### Finding the pressure that gives LiF (rock salt) a chosen density

What pressure brings the density of LiF (rock salt) to 3.17 g/cm³? We accept anything within 0.03 g/cm³ and find it with LDA calculations in ABINIT. Keep in mind that runs are possible only at 0, 5, 10 and 20 GPa, and at no other setting.

First we try 0 GPa. The result is 2.89 g/cm³. The value so far is too low. We know that pressure raises the density, so the next setting should be on the side this points to. That is 5 GPa, and it gives 3.05 g/cm³. A straight line through the two most recent points crosses the target at about 8.8 GPa. Running at the nearest setting, 10 GPa, gives 3.18 g/cm³. That falls within the tolerance, so we are done.